The task is to find, among 13 crystals of space group Cmmm, a crystal whose volume per atom is 13.77 Å³ to within 0.90 Å³. I run PBE calculations in VASP for one candidate after another. For every candidate I already know the mean atomic mass, as the following table shows.

| candidate | mean atomic mass (u) |
|---|---|
| SnTeS4 | 62.4 |
| ScAsSe4 | 72.6 |
| CsI | 129.9 |
| TaRuGe3 | 100.0 |
| PbTe | 167.4 |
| TaCl2F | 67.7 |
| BeS | 20.5 |
| WSi2C3 | 46.0 |
| Pd | 106.4 |
| Li3ZrN2 | 23.3 |
| NdBi2S3 | 109.7 |
| CrGaO4 | 31.0 |
| Zr3TiC4 | 46.2 |

Earlier results on crystals of space group Cmmm link a higher mean atomic mass to a larger volume per atom in most cases, and I rely on that when picking candidates. For NdBi2S3, the first crystal I calculate, the result is 26.63 Å³. That is too high, so I turn to a crystal with a lower mean atomic mass: SnTeS4, whose mean atomic mass is 62.4 u. It gives 25.52 Å³. Since the value is too high, I choose a crystal with a lower mean atomic mass, namely BeS at 20.5 u. Its result is 13.39 Å³. With this crystal I have found the one with 13.77 Å³, after three runs in all.